The task is set for WGe2 (I4/mmm). At which thickness of a film with (101) faces does its density of states near the Fermi level come to 0.648 states/eV per atom, within 0.010 states/eV per atom? Calculations with PBEsol in the unnamed plane-wave code are used to answer this. Only the settings 6.1, 9.2, 12.3 and 15.3 Å are available for runs.

The search is started at 9.2 Å. The result is 0.427 states/eV per atom. The value is too low. Which way to go cannot be told from one run. A second run at 6.1 Å gives 0.648 states/eV per atom. The result is close enough to 0.648 states/eV per atom, and the search is complete.